The question addressed here is which strain along [0001] under uniaxial stress gives Al5CoAg2 (P-3m1) a mean nearest-neighbour distance of 2.6888 Å, with a tolerance of 0.0010 Å. The answer is obtained from PET-OMat-S calculations in UPET. Runs can be carried out at -0.8, 0, +0.8 and +1.6 % only.

An initial calculation at 0 % yields 2.6716 Å. With the value too low, the relation that stretching a crystal usually moves its atoms apart determines the side on which to continue. The run at +1.6 % returns 2.6895 Å. This is sufficiently close to 2.6888 Å, and the search concludes at this point.